The question here is at which share of Ga replaced by Al the volume per atom of GaSb (zinc blende) reaches 30.089 Å³, within 0.010 Å³. Calculations with PBE in VASP 6.6.1 answer it. Keep in mind that we can only run the calculations at 0, 25, 50, 75 and 100 %, so the answer has to be one of those settings.

At 100 %, the starting point, the result is 30.261 Å³. Starting at an extreme setting has a useful consequence here: the value was too high, so every remaining candidate lies on the same side. The next run used 50 % and returned 30.134 Å³. If the value changed linearly, the target would be reached near 32 %. So the next run is at 25 %, the nearest setting available, giving 30.061 Å³. The search ends without a match. The target of 30.089 Å³ falls between the results for the neighbouring settings 25 % and 50 %, and both miss it by more than the tolerance. 25 % comes closest, with 30.061 Å³. Interpolating linearly, the target would be reached at roughly 35 %.